The aim is an electron affinity of 4.170 eV for ZnCd3Se3S (Cm), with a tolerance of 0.040 eV. The required thickness of a film with (010) faces is located by a series of WC calculations in SIESTA 5.4.2. The crystal structures had previously been relaxed with PBEsol. The settings considered here are restricted to 4.2, 6.2, 8.3 and 10.4 Å.

A first calculation at 6.2 Å gives 3.828 eV. The result falls short of the target. A second run, at 4.2 Å, is needed to establish the direction, and it gives 3.443 eV. The change moved the value away from the target. A run on the opposite side, at 8.3 Å, yields 4.052 eV. Although the value moved toward the target, it did not reach it, and the search is continued at 10.4 Å, which gives 4.145 eV. This lies within the tolerance, and the search was concluded after four runs.